Out of 10 films that contain iodine, we want the one with a band gap of 1.7 eV, give or take 0.1 eV. Each candidate gets its own PBEsol run in GPAW. We already know the mean nearest-neighbour distance of each candidate from earlier calculations. Here they are.

| candidate | crystal structure | film | mean nearest-neighbour distance (Å) |
|---|---|---|---|
| Na3Li2I5(110) | – | 11 Å, Li at the surface | 2.990 |
| LuCuIN(11-20) | P3m1 | 3.7 Å | 2.029 |
| Cs2WI2Cl4(110) | – | 7 Å, I at the surface | 2.692 |
| Rb2IBr(110) | P4/mmm | 7.1 Å | 3.440 |
| Sr2ICl3(010) | – | 13 Å, I at the surface | 2.907 |
| CsI(110) | CsCl type | 9.6 Å | 3.875 |
| Rb2Na3I5(110) | – | 11 Å, Rb at the surface | 3.201 |
| CsICl2(10-10) | R-3m | 5.4 Å | 2.777 |
| Cs3I2Br(110) | P4/mmm | 12.5 Å | 3.730 |
| RbI(110) | CsCl type | 12.3 Å | 3.728 |

Earlier results on films that contain iodine tell us something. Mean nearest-neighbour distances and band gaps mostly rise together there. A larger mean nearest-neighbour distance points to a larger band gap. That guides the search. The first run is RbI(110), and it gives 3.2 eV. Above target. Next is Na3Li2I5(110), whose mean nearest-neighbour distance is smaller, at 2.990 Å. We get 3.2 eV. The value is too high, so we move to a smaller mean nearest-neighbour distance. We take LuCuIN(11-20) (2.029 Å) and get 1.8 eV. Good. This is the crystal we wanted.